**Finding a target band gap among crystals that contain hafnium**

This entry follows a search among 10 crystals that contain hafnium for a band gap of 1.40 eV, to within 0.10 eV. Each candidate was calculated in turn with PBEsol in CP2K. Be aware that the structures were not relaxed with the same method. The relaxation was done earlier with PBE. The table below gives the mean atomic mass of each candidate, which is known beforehand.

```json
[
  {"candidate": "HfPbH6", "structure": "R-3m", "mean atomic mass (u)": 48.97},
  {"candidate": "Hf5CN4", "structure": "I4/mmm", "mean atomic mass (u)": 96.05},
  {"candidate": "HfSnPb2O6", "structure": "Pmm2", "mean atomic mass (u)": 80.76},
  {"candidate": "Sr2HfSnO6", "structure": "P4/m", "mean atomic mass (u)": 56.84},
  {"candidate": "BaHfMn2O6", "structure": "R3", "mean atomic mass (u)": 52.17},
  {"candidate": "ZrHf2TiO8", "structure": "C2/m", "mean atomic mass (u)": 52.01},
  {"candidate": "SrHfRu2Ge2", "structure": "Pmn2_1", "mean atomic mass (u)": 102.25},
  {"candidate": "Hf5SnN8", "structure": "R-3m", "mean atomic mass (u)": 80.23},
  {"candidate": "HfSi2N4", "structure": "Pm", "mean atomic mass (u)": 41.53},
  {"candidate": "Hf3CN2", "structure": "P-3m1", "mean atomic mass (u)": 95.92}
]
```

The choice is guided by earlier results for crystals that contain hafnium. In these, crystals with a higher mean atomic mass mostly have a smaller band gap.

1. The search begins with Sr2HfSnO6, which gives 3.15 eV.
2. Above the target, so the search turns to a higher mean atomic mass. For Hf3CN2, with a mean atomic mass of 95.92 u, the result is 0.00 eV.
3. The last two results, joined by a straight line, suggest a mean atomic mass of about 78.55 u. The nearest candidate still available is Hf5SnN8 at 80.23 u. It gives 1.43 eV.

So this is the crystal we were after, and no further candidates need checking.